We look for the thickness of a film with (11-20) faces at which the ionisation energy of GaHgSbTe (R3m) reaches 4.98 eV, within 0.01 eV, using LDA in Quantum ESPRESSO 7.5. Geometries were relaxed with r2SCAN before the runs reported here. Only the settings 4.4, 6.6, 8.9 and 11.1 Å are available for runs.

A first run at 6.6 Å returns 5.11 eV. This lies above the target. A second run at 8.9 Å sets the direction and gives 5.05 eV. Not far enough yet. The next run, at 11.1 Å, yields 4.98 eV. The target of 4.98 eV is thus met within the tolerance after three runs.